Problem: at which pressure does the volume per atom of AlCo (CsCl type) reach 11.699 Å³, within 0.040 Å³? Calculations with PW91 in SIESTA answer this. The setting must be one of 0, 5, 10 and 15 GPa, as no other runs are possible.

At 15 GPa, the first run gives 10.853 Å³. The value so far is too low. Since pressure lowers the volume per atom, the next setting is 5 GPa, which gives 11.351 Å³. A straight line through the last two runs reaches the target at about -2.0 GPa. The nearest available setting is 0 GPa, which gives 11.673 Å³. This is within the tolerance, so the search ends here.